This search seeks the pressure at which the lattice parameter c of InBN2 (R3m) equals 15.52 Å within 0.01 Å, computed with PBE in VASP 6.6.1. Calculations are available only at 0, 2, 4 and 8 GPa.

We begin at 4 GPa and obtain 15.56 Å. The current value is too high, and pressure usually shortens the lattice parameters. The search therefore moves to 8 GPa, with 15.52 Å. This meets the target of 15.52 Å within tolerance, ending the search after two runs.